At which pressure does the volume per atom of In4SeS5 (C2) reach 22.344 Å³, within 0.060 Å³? We answer this with PBE calculations in VASP 6.6.1. We can run the calculations only at 0, 1, 2 and 4 GPa.

At 0 GPa, the first calculation yields 23.542 Å³. So far the result is too high. We know that pressure lowers the volume per atom, so the next run uses 1 GPa and gives 23.201 Å³. From the last two runs, a linear estimate gives about 3.5 GPa. The nearest setting we can use is 4 GPa, and it gives 22.332 Å³. This meets the target of 22.344 Å³ within the tolerance, which ends the search after three runs.

For reference, the next table shows each run from this page in the order in which it was made.

| pressure (GPa) | volume per atom (Å³) |
|---|---|
| 0 | 23.542 |
| 1 | 23.201 |
| 4 | 22.332 |